The question is which pressure gives MgSnN2 (R3m) a lattice parameter c of 16.4060 Å, within 0.0200 Å. It is answered by calculations with WC, carried out in Quantum ESPRESSO 7.5. Calculations are available only at the following settings: 0, 2.5, 5, 7.5 and 10 GPa.

The search begins at 2.5 GPa, which gives 16.7239 Å. The next run uses 5 GPa and gives 16.6131 Å. This choice follows from the value so far being too high, since pressure usually shortens the lattice parameters. On a straight line through the two latest runs, the target falls at about 9.7 GPa. At 10 GPa, the nearest setting, the value is 16.4186 Å. As this falls within the tolerance, the search is complete.